Screening crystals that contain germanium by Debye temperature

The goal is a Debye temperature of 313.31 K, within 10.00 K. There are 12 crystals that contain germanium to choose from, and each is calculated with PET-OMat-S in UPET 0.3.1 only when needed. Each candidate's mean atomic mass is given below. It does not need to be calculated:

```
candidate             mean atomic mass (u)
Pd3Pt3Si2Ge (P-62m)                 114.81
Mn2CoCuGeSn (P3m1)                   70.62
Mg2GeSnN4 (Pc)                       37.00
ZrCo6Si2Ge4 (P-6m2)                  60.89
IrGeP (Pmn2_1)                       98.61
Si6Ge3Sn2C (Cm)                      52.99
NiPtIr2Ge4 (Pm)                     116.09
LiFe3Co3Si2Ge2 (R3m)                 50.25
W3MoSi7Ge (Pm)                       76.39
Ge5SnN8 (I-4)                        42.42
Ti3Co3SiGe2 (P-62m)                  54.86
GeSn2S3 (P-3m1)                      67.70
```

To pick the next candidate, we use a trend seen in earlier results for crystals that contain germanium: a higher mean atomic mass mostly comes with a lower Debye temperature.

1. We start with W3MoSi7Ge. Its Debye temperature comes out as 558.63 K.
2. That is too high, so the next candidate should have a higher mean atomic mass: NiPtIr2Ge4, with 116.09 u. It gives 311.30 K.

That is close enough to 313.31 K: NiPtIr2Ge4 gives 311.30 K, and two runs were needed.